The task is to find which of 11 crystals of space group Cmce has a volume per atom of 29.07 Å³, within 0.40 Å³. The volume per atom is calculated for one candidate at a time, with LDA in SIESTA 5.4.2.

For all candidates, the mean atomic mass is known in advance. The values follow.

| candidate | mean atomic mass (u) |
|---|---|
| Ca2IrO4 | 48.1 |
| Sb | 121.8 |
| PdGe2 | 83.9 |
| CoGe2 | 68.1 |
| NiGe2 | 68.0 |
| Ca2TaO4 | 46.4 |
| PtGe2 | 113.4 |
| RuGe2 | 82.1 |
| Ga | 69.7 |
| As | 74.9 |
| Li3InO2 | 27.9 |

Earlier results for crystals of space group Cmce show a trend. Those with a higher mean atomic mass mostly have a larger volume per atom. This guides the choice. The rule applies only to crystals of space group Cmce.

Li3InO2 is calculated first. Its volume per atom is 12.67 Å³.

The result is below the target. So a crystal with a higher mean atomic mass comes next: PtGe2, at 113.4 u. It yields 17.22 Å³.

This lies below the target. The search moves to a higher mean atomic mass. The candidate is Sb (121.8 u), and it gives 29.34 Å³.

This is the crystal sought. The search is complete.